So here's the problem: of 12 crystals that contain iron, which one has a volume per atom of 11.732 Å³, to within 0.200 Å³? We'll compute the volume per atom one candidate at a time, with PBE in VASP.

The mean atomic mass of every candidate is known in advance, so here it is.

| candidate | structure | mean atomic mass (u) |
|---|---|---|
| FeCo2SnB | P4/mmm | 61 |
| FeTe | NiAs type | 92 |
| Sc3Fe4IrC2 | P4/mbm | 57 |
| FeCoNi2 | P-3m1 | 58 |
| Tb4Fe3B6 | C2/m | 67 |
| Fe5Ni | Cmmm | 56 |
| Tb2Cr6Fe6Ni5 | R-3m | 66 |
| ErFeSi | Pnma | 84 |
| HoTiFe8Co3 | Imm2 | 64 |
| Fe5Co | P-3m1 | 56 |
| Fe3CoNi2P3 | Amm2 | 49 |
| FeAs2 | Pnnm | 69 |

So for crystals that contain iron, the earlier results suggest a rule: when the mean atomic mass is higher, the volume per atom is mostly larger too. We use that to pick candidates.

First we calculate FeAs2. The result is 15.298 Å³.

Too high. We go to a lower mean atomic mass and take Fe3CoNi2P3, whose mean atomic mass is 49 u. That gives 10.960 Å³.

The result is below the target, so we pick a crystal with a higher mean atomic mass, namely Fe5Ni at 56 u, and get 11.626 Å³.

This result falls within the tolerance, which makes this crystal the one being looked for.